The question is which pressure gives Al3NiCu (P3m1) a mean nearest-neighbour distance of 2.4189 Å, within 0.0030 Å. It is answered by calculations with PBEsol, carried out in SIESTA. Calculations are available only at the following settings: 0, 2.5, 5 and 10 GPa.

The first setting tried is 0 GPa, and the value there is 2.4330 Å. As the result to date is too high, and because pressure usually brings the atoms closer together, the search moves to 5 GPa. This gives 2.4037 Å.

A linear estimate based on the last two runs gives about 2.4 GPa. Taking the nearest available setting, 2.5 GPa, the result is 2.4177 Å. This value is acceptable, being within the tolerance, and the search concludes with three runs in all.

The table below lists every run described above, in the order in which it was carried out.

```
pressure (GPa),mean nearest-neighbour distance (Å)
0,2.4330
5,2.4037
2.5,2.4177
```